# The strain along [110] under uniaxial stress at which TiCoSb (half-Heusler) attains a given static permittivity

The question is at which strain along [110] under uniaxial stress the static permittivity of TiCoSb (half-Heusler) reaches 28.99, within 0.04. Calculations with r2SCAN in the unnamed code provide the answer. Only the settings -2.4, -1.2, 0, +1.2 and +2.4 % can be examined, as the runs are restricted to these values.

At 0 %, the initial run yields 29.40. The value is too high, but the direction of the required change is not yet known. A calculation at +1.2 % gives 29.63.

Drawing a straight line through the last two points suggests a setting of about −2.1 %. The calculation at −2.4 %, the nearest possible value, gives 29.02. This is close enough to the target of 28.99, and the search ended after three runs.